Effective hole mass across crystals of space group P3m1: search for a target value

Candidates come from a set of 10 crystals of space group P3m1, and r2SCAN calculations in VASP 6.6.1 give the effective hole mass of each in turn until one reaches 0.9 mₑ, within 0.1 mₑ.

The table below collects the minimum direct gap of the candidates from earlier calculations.

\begin{tabular}{lr}
\hline
candidate & minimum direct gap (eV) \\
\hline
ZnS & 2.73 \\
Cd4Hg2SeS5 & 0.32 \\
ZnTe & 1.80 \\
WSi2GeO8 & 2.71 \\
GaIn4B3N8 & 0.40 \\
Al3Ga3Sb5As & 0.37 \\
Ge2PbC3 & 0.86 \\
ZnSe & 1.88 \\
Y3Sc2InN6 & 1.41 \\
Zr2HfPb3O9 & 3.53 \\
\hline
\end{tabular}

Among crystals of space group P3m1, a larger minimum direct gap mostly goes with a larger effective hole mass, according to earlier results. The search uses this to choose among the candidates.

For the first candidate, GaIn4B3N8, the calculation yields an effective hole mass of 0.3 mₑ.

To bring the result up toward the target, we choose a larger minimum direct gap: ZnTe with 1.80 eV, giving 0.2 mₑ.

For ZnTe, the rule of thumb fails: the result moves away from the target. The minimum direct gap is therefore only a rough guide, and we keep searching. Since the value is too low, the next choice is ZnS, with a larger minimum direct gap of 2.73 eV. The calculation returns 0.4 mₑ.

Too low, so we turn to Zr2HfPb3O9, whose minimum direct gap of 3.53 eV is larger. It gives 0.9 mₑ.

This crystal matches the target of 0.9 mₑ, so no further candidate is needed.